Search over biaxial strain in the (001) plane for the band gap of ZrHfGe2O8 (I-4)

At which biaxial strain in the (001) plane does ZrHfGe2O8 (I-4) reach a band gap of 5.958 eV, within 0.010 eV? Runs with HSE06@PBE in GPAW 26.7.0 answer this. All structures were relaxed with PBE before these calculations. Runs are possible only at -2.25, -1.5, -0.75 and 0 %.

Run 1: 0 %, result 5.788 eV. Starting at an end of the range gave a value that was too low. That leaves settings on one side only. The next run uses -1.5 % and gives 5.960 eV. This is within tolerance of the target, so the search ends. An interpolation puts exactly 5.958 eV at roughly -1.483 %.